We look for a crystal with a substitution energy of 8.93 eV, within 0.20 eV, among 8 point defects in crystals that contain aluminium, calculating one candidate after another with r2SCAN in VASP 6.6.1. Here are the candidates alongside their distance to the site's neighbours, as found in earlier calculations.

```
candidate    crystal structure                      defect  mean distance to neighbours (Å)
Al2SiO5                   Pnma   P-doped, cell of 32 atoms                             2.09
AlF3                      R-3c   O-doped, cell of 32 atoms                             1.85
Al2Ga3As2P3                 Cm  Ge-doped, cell of 30 atoms                             2.45
AlGa2InAs4                  Pm  Hg-doped, cell of 32 atoms                             2.62
Al4GaSb2As3                R3m  Si-doped, cell of 30 atoms                             2.42
Al7Co                     P2/m  Cu-doped, cell of 32 atoms                             2.77
CaAl8Au4Si                P4mm  Pt-doped, cell of 28 atoms                             2.49
Al3InSb2AsP               Pmm2   S-doped, cell of 32 atoms                             2.53
```

Previous results for point defects in crystals that contain aluminium suggest a useful rule: where the distance to the site's neighbours is larger, the substitution energy is mostly lower. The search makes use of this.

First up is Pt-doped CaAl8Au4Si: its substitution energy comes out at -1.17 eV. The result falls short, pointing to a crystal with a smaller distance to the site's neighbours. We take P-doped Al2SiO5, at 2.09 Å, and obtain 8.82 eV. This is the crystal being sought, so the search ends here.